You vary the pressure for Al2SiO5 (P-1) until its minimum direct gap comes to 5.833 eV within 0.010 eV. The calculations run in SIESTA 5.4.2 with PBEsol+D3. The structures come from an earlier relaxation with r2SCAN, not with the method used here. For this task, you pick your runs from 0, 1.5, 3 and 4.5 GPa and from nothing else.

Run one uses 0 GPa and returns 5.746 eV. The first value is too low, and the setting behind it already lies at the edge of the range. The remaining candidates all lie on one side, and 1.5 GPa comes next. It yields 5.830 eV. The value is within the tolerance, and the search ends after two runs.